The task: find the biaxial strain in the (010) plane that gives LaAsP2 (C2/m) a volume per atom of 20.86 Å³, within 0.07 Å³. We calculate with r2SCAN in VASP. We can run the calculation only at -3, -1.5, 0, +1.5 and +3 %.

At 0 % the calculation gives 21.51 Å³. Our current result is too high. Because stretching a crystal usually gives it more volume, we choose −1.5 % next. That run gives 21.18 Å³. We draw a straight line through the last two results. It hits the target near −3.0 %. We run at −3 %, the closest setting, and get 20.87 Å³. This is close enough. We end the search here.